The question is which thickness of a film with (11-20) faces gives ZnS (P6_3mc) a minimum direct gap of 3.79 eV, within a tolerance of 0.02 eV. Each step is a calculation with HSE06@PBE, carried out in GPAW. The crystal structures used here had previously been brought to equilibrium with PBEsol. Because runs can only be performed at 3.8, 5.7, 7.6 and 9.5 Å, the question comes down to choosing among these settings.

Starting at 7.6 Å, the calculation returns 3.86 eV. Since the value is too high and the direction is not yet known, a second run is made at 5.7 Å. It yields 3.88 eV. That moved away from the target, so the search turns around and tries 9.5 Å on the other side, obtaining 3.78 eV. That falls inside the tolerance, which brings the search to a close.